At what strain along [0001] under uniaxial stress does the uniaxial stress of Ga3AlN4 (P3m1) reach 5.304 GPa, within 0.500 GPa? Calculations with PET-MAD-S 1.6 in UPET answer this. The settings that can be computed are -1.6, -0.8, +0.8 and +1.6 %.

At +0.8 %, the first result is 2.832 GPa.

So far the result is too low. Since more stretching needs more tensile stress, the search moves to +1.6 %. The value there is 5.570 GPa.

This is within the tolerance of the target. The search ends.